To find which of 8 crystals of space group Pnma reaches a formation energy of -0.78 eV/atom (within 0.06 eV/atom), candidates were run one by one with PET-MAD-S 1.6+D3(BJ) in UPET. The table below lists the mean nearest-neighbour distance of each candidate, taken from earlier calculations.

| candidate | mean nearest-neighbour distance (Å) |
|---|---|
| BiSbS3 | 2.5808 |
| TiPtSi | 2.4523 |
| SrF2 | 2.4575 |
| BiSBr | 2.7442 |
| Sr2ZnS3 | 2.5479 |
| Sb2Se3 | 2.6490 |
| SbSeI | 2.7938 |
| BiSCl | 2.7051 |

Guided by earlier results for crystals of space group Pnma, where a larger mean nearest-neighbour distance mostly came with a higher formation energy, the search picks candidates accordingly.

Run 1: BiSCl, with -0.88 eV/atom. The value is below target. A larger mean nearest-neighbour distance should help, so BiSBr (mean nearest-neighbour distance 2.7442 Å) was run next and gives -0.80 eV/atom. Target of -0.78 eV/atom met. This crystal is the one the search was after.